# Finding a crystal with a chosen band gap among crystals of three elements

The aim is to find which of 11 crystals of three elements has a band gap of 2.594 eV, within 0.100 eV. The band gap is calculated for one candidate at a time with LDA in SIESTA 5.4.2. Below, the table lists the mean atomic mass of each candidate, which is already known.

```
candidate  structure  mean atomic mass (u)
Si4GeSn3          P2                    68
YTlO3            R32                    68
LiZnN         P4/nmm                    29
Hf3TiO8         Immm                    59
Li2InPb      Heusler                    84
BaHfN2           R3m                    86
Ag2Au3Pt        P4mm                   167
Zn2TeS           R3m                    73
InAg6Au       P4/mmm                   120
TiInNi2      Heusler                    70
Li3PS4         I-42m                    23
```

The next candidate was chosen using a trend from earlier results for crystals of three elements: a higher mean atomic mass mostly goes with a smaller band gap. The first candidate is BaHfN2, and its band gap comes out as 1.752 eV. The result is below the target, so we choose a crystal with a lower mean atomic mass, namely Hf3TiO8 (59 u). It gives 2.592 eV. This crystal meets the target within the tolerance, which ended the search after two runs.